The task is to find, among 15 crystals of space group P3m1, one with a shear modulus of 57.85 GPa, within 4.00 GPa. Candidates are calculated one after another with PBEsol in VASP 6.6.1.

The table below gives the volume per atom for each candidate, taken from earlier calculations.

| candidate | volume per atom (Å³) |
|---|---|
| AlGa2InSb4 | 30.3 |
| Al2SbP | 24.6 |
| TaNbSi | 17.2 |
| Zn3CdTe2Se2 | 26.6 |
| In2BAsP2 | 21.4 |
| Al2GaPN2 | 13.6 |
| TiNbN | 12.7 |
| MoSiC2 | 11.4 |
| ZnCd2SeS2 | 24.0 |
| Mg4Se3S | 25.2 |
| Al4GaInP6 | 21.2 |
| AlGaIn2P4 | 22.7 |
| Zn2CdHgSe2S2 | 23.7 |
| Ta3VN2 | 12.6 |
| MgZn2TeS2 | 23.2 |

Earlier results for crystals of space group P3m1 show that those with a larger volume per atom mostly have a lower shear modulus, and we use this to guide the choice.

The first candidate is TiNbN, and its shear modulus comes out as 112.13 GPa. The result lies above the target, so we pick Al4GaInP6, whose volume per atom of 21.2 Å³ is larger. Its result is 43.86 GPa. Since the result is below the target, the next candidate should have a smaller volume per atom. We choose TaNbSi (17.2 Å³), which gives 39.13 GPa. With TaNbSi, the result moved the wrong way. The rule of thumb is only a rough guide, and the volume per atom is not all that matters. We carry on. Because the last result is too low, the next choice is Al2GaPN2, a crystal with a smaller volume per atom (13.6 Å³). It gives 57.71 GPa. The result is within the tolerance, so this is the crystal we were looking for.